In this exercise, we search 15 crystals of three elements for one with a basal-plane thermal expansion coefficient at 300 K of 8.44 ×10⁻⁶/K, to within 1.00 ×10⁻⁶/K. Each candidate is calculated separately with PET-OMAD-S in UPET. The following table shows the Debye temperature for all candidates, known from earlier calculations.

```
candidate  structure  elastic Debye temperature (K)
BaICl         P4/nmm                            160
NbAlRu2       P4/mmm                            481
BaMg2As2       P-3m1                            307
SrClF         P4/nmm                            312
KLiS          P4/nmm                            355
InBN2          P-4m2                            662
BeSO4            I-4                            548
GaIn2P3         P3m1                            313
Hf2TaC3        P-3m1                            519
AlPO4            I-4                            418
SrAuSb      P6_3/mmc                            212
TaNb2N3          R32                            639
BaAuAs      P6_3/mmc                            212
Hf2CN         P4/mmm                            515
MoSiGe          I4mm                            582
```

Earlier results for crystals of three elements show that those with a higher Debye temperature mostly have a smaller basal-plane thermal expansion coefficient at 300 K. We use this to guide the choice.

1. Our first run is for BeSO4, which gives 13.43 ×10⁻⁶/K.
2. We need a lower result, which points to a higher Debye temperature. TaNb2N3, with 639 K, gives 5.81 ×10⁻⁶/K.
3. A linear estimate gives a Debye temperature of about 608 K for the target. The nearest remaining candidate is MoSiGe (582 K), which gives 7.95 ×10⁻⁶/K.

We are within the tolerance now, so the search stops here with this crystal after three runs.